I wanted to find the share of Cr replaced by Pt at which the maximum atomic spin moment of CrSe2 (single layer) reaches 2.60 μB, within 0.01 μB, using PBE calculations in SIESTA. In this setup, runs are possible only at 0, 25, 50 and 75 %.

At 0 %, the first result was 2.49 μB. Because the first result was too low at the extreme setting, only one side of the range is left to search. I took 50 % next and obtained 2.69 μB. A straight line through the last two runs reaches the target at about 28 %. The nearest available setting is 25 %, which gave 2.60 μB. The result lies within the tolerance of the target, so no further runs are needed.